## Candidates for a target formation energy among crystals of space group P3m1 that contain selenium

Sought: a crystal, out of 10 crystals of space group P3m1 that contain selenium, whose formation energy is within 0.0300 eV/atom of -0.4599 eV/atom. Method: rVV10. Program: the unnamed code. One candidate per run. Candidates and their known mean atomic mass:

```
candidate     mean atomic mass (u)
Au8WSe6S                       142
Ta2WTe2Se2S2                   114
TaW3Te4Se4                     130
PtSeO                           97
ZrSnSe2S2                       72
Ti2MoSe2S4                      53
WMo3Se6S2                       84
Bi5AsTe3Se3                    145
HfWTe2Se2                      129
WMoSeS3                         76
```

The selection uses a trend seen in earlier results for crystals of space group P3m1 that contain selenium: a higher mean atomic mass mostly comes with a higher formation energy.

Ta2WTe2Se2S2 is taken first. Result: -0.5188 eV/atom. Too low. Moving to a higher mean atomic mass, HfWTe2Se2 (129 u) is calculated next and gives -0.4479 eV/atom. With a deviation from -0.4599 eV/atom inside the tolerance, this crystal is the one sought.